The task is to determine the biaxial strain in the (11-20) plane that brings the strain normal to the plane of Te (P3_221) to -0.97 %, allowing a deviation of 0.10 %. Each run is a PBE+D2 calculation in Quantum ESPRESSO. Consider only -2, -1, +1 and +2 %, since runs at any other setting are not possible here.

We begin at +1 % and obtain -0.73 %.

With the value too high, the next setting is chosen on the side indicated by the fact that a crystal that is stretched in a plane usually gets thinner across it. This is +2 %, and the result is -1.38 %.

The settings +1 % and +2 % are neighbours, and the target -0.97 % lies between their results, but neither result is within the tolerance. The closer of the two is +1 %, with -0.73 %. Linear interpolation between the two results reaches the target at about +1.4 %.